We look for a crystal among 10 crystals that contain bismuth with an elastic constant C44 of 46 GPa, to within 2 GPa. Each run covers one candidate, with PBEsol in the unnamed plane-wave code.

Earlier calculations give the following formation energy for the candidates:

| candidate | formation energy (eV/atom) |
|---|---|
| Ga2InBi2P (P3m1) | 0.0477 |
| Li4TaNb2BiO12 (R3) | −2.3106 |
| ThBi2 (P4/nmm) | −0.5697 |
| AlGaBiP (P3m1) | −0.1078 |
| YBi (rock salt) | −0.9652 |
| Ti2TaBi (P4/mmm) | −0.1430 |
| BiVO4 (P4/nbm) | −1.9644 |
| Al2InBiAs2 (P3m1) | −0.1281 |
| Ca6SnBiN2 (Fm-3m) | −0.9958 |
| AlBiO3 (R3c) | −2.1639 |

For crystals that contain bismuth, earlier results link a higher formation energy mostly to a lower elastic constant C44. The next candidate is chosen accordingly.

1. We start with AlBiO3. Its elastic constant C44 comes out as 69 GPa.
2. Since the value is too high, we pick Ca6SnBiN2, whose formation energy is higher at −0.9958 eV/atom. The result is 47 GPa.

The target of 46 GPa is met, and the search ends with this crystal.